Which of the crystals that contain selenium has the wanted density

Question: which of 11 crystals that contain selenium has a density of 5.499 g/cm³, within 0.100 g/cm³? The density is calculated with PBE in VASP, one candidate at a time. For every candidate, the mean atomic mass is already known. It is listed below.

```
candidate          structure  mean atomic mass (u)
Ta3SnSe6            P6_3/mcm                 113.5
LaGaSe3     cubic perovskite                  89.1
Zn2CdHgSe4              P3m1                  95.0
Ge5SeS4                 Immm                  57.0
MgCdSeS                 P3m1                  61.9
GaAuSeS           I2_12_12_1                  94.4
In2Se2S                P-6m2                  83.9
Na2WSe4                P-62m                  78.0
Ag2SnPbSe4               I-4                 107.2
BiSe               rock salt                 144.0
MgHgSe2                P-4m2                  95.7
```

Among crystals that contain selenium, those with a higher mean atomic mass mostly have a higher density. The search uses this.

Zn2CdHgSe4 is calculated first. It gives 5.870 g/cm³.

That is too high. So the next candidate has a lower mean atomic mass: LaGaSe3, with 89.1 u. It gives 5.905 g/cm³.

The result for LaGaSe3 moved away from the target, against the rule of thumb. So the mean atomic mass is not all that counts. The search goes on. Since the value exceeded the target, the next candidate had a lower mean atomic mass. This was Na2WSe4 (78.0 u), which gave 5.406 g/cm³.

Na2WSe4 gives 5.406 g/cm³, which meets the target. Total: three runs.